### Setting the mean nearest-neighbour distance of Ba4Ta2O9 (P6_3/m) by varying the biaxial strain in the (0001) plane

We look for the biaxial strain in the (0001) plane that brings the mean nearest-neighbour distance of Ba4Ta2O9 (P6_3/m) to 2.1596 Å, allowing a tolerance of 0.0006 Å. The calculations use r2SCAN in the unnamed code. Since calculations could be done at -2.4, -1.2, 0, +1.2 and +2.4 % only, the question must be answered among these values.

A first calculation at 0 % yields 2.1530 Å.
+2.4 % is the next choice: the value is too low, and stretching a crystal usually moves its atoms apart. It yields 2.1597 Å.
This is within the tolerance, so the search ends here.
If we interpolate between the runs, we find that precisely 2.1596 Å corresponds to about +2.36 %.